This entry tracks the search for the pressure that brings the density of MgCu2 (cubic Laves) to 6.161 g/cm³, within 0.030 g/cm³, using PET-OMat-S calculations in UPET. We only have calculations at 0, 3, 6, 9 and 12 GPa, so those are the settings to choose from.

The first run, at 0 GPa, gives 5.828 g/cm³. The value so far is too low. Since pressure raises the density, the next setting to try is 3 GPa, which gives 6.021 g/cm³.

From the last two runs, a linear estimate gives roughly 5.2 GPa. The next run is at 6 GPa, the nearest available, and gives 6.176 g/cm³. This lands within the tolerance around the target of 6.161 g/cm³, so no further runs are needed.

Below is every run from this entry, sorted by when it was made.

| pressure (GPa) | density (g/cm³) |
|---|---|
| 0 | 5.828 |
| 3 | 6.021 |
| 6 | 6.176 |